Among 11 crystals that contain indium, we look for one whose effective electron mass comes to 0.194 mₑ within 0.010 mₑ, calculating the effective electron mass with PBEsol in SIESTA 5.4.2 for one candidate after another. The crystal structures used here had been relaxed beforehand with r2SCAN. Earlier calculations provide the minimum direct gap for every candidate, as collected below.

| candidate | structure | minimum direct gap (eV) |
|---|---|---|
| Sc2AlIn3N6 | C2/m | 2.0 |
| GaInO3 | Pnma | 1.7 |
| Sc2GaInO6 | R3 | 3.2 |
| YIn4N5 | C2/m | 0.5 |
| K2InBO4 | F-43m | 2.0 |
| NaInSnO4 | Pmc2_1 | 1.6 |
| MgZnGa2In2O8 | Pm | 1.7 |
| In2CdF4 | I4/mmm | 2.6 |
| YSc2InN4 | Cmmm | 0.7 |
| ScInN2 | I4_1/amd | 1.6 |
| AlIn3O6 | R3 | 1.8 |

Earlier results for crystals that contain indium show that those with a larger minimum direct gap mostly have a larger effective electron mass as well, and this guides the choice among the candidates.

1. Taking Sc2GaInO6 as the first candidate, we obtain an effective electron mass of 0.421 mₑ.
2. To bring the result down, a crystal with a smaller minimum direct gap is chosen, namely AlIn3O6 at 1.8 eV, and it yields 0.201 mₑ.

The value lies within the tolerance, so this is the crystal the search was meant to find.